# Tuning the film height of HfPtTeSe3 (single layer) by biaxial strain in its plane

At which biaxial strain in its plane does the film height of HfPtTeSe3 (single layer) reach 3.57 Å, within 0.01 Å? Calculations with PET-MAD-S 1.6 in UPET 0.3.1 answer this. Calculations can be done at -0.8, 0, +0.8 and +1.6 % and at no other setting.

A first calculation at -0.8 % yields 3.68 Å. A value that is too high at the outermost setting leaves a single direction open. The search therefore continues with 0 % and obtains 3.65 Å.

A linear estimate from the last two runs puts the target at about +2.13 %. The nearest available setting, +1.6 %, gives 3.57 Å. This is within the tolerance, and the search ends.